We want the pressure at which the lattice parameter a of Al7As2P3N2 (Cm) comes to 12.2598 Å, give or take 0.0090 Å. Calculations with GFN1-xTB in tblite 0.8.0 should tell us. We can run the calculations at 0, 1.5, 3 and 6 GPa and at no other settings.

First up is 0 GPa, giving 12.3799 Å. So far the result is too high. We know that pressure usually shortens the lattice parameters, so that points to 3 GPa as the next setting. It gives 12.2556 Å. Close enough to the target of 12.2598 Å, so we are done after two runs.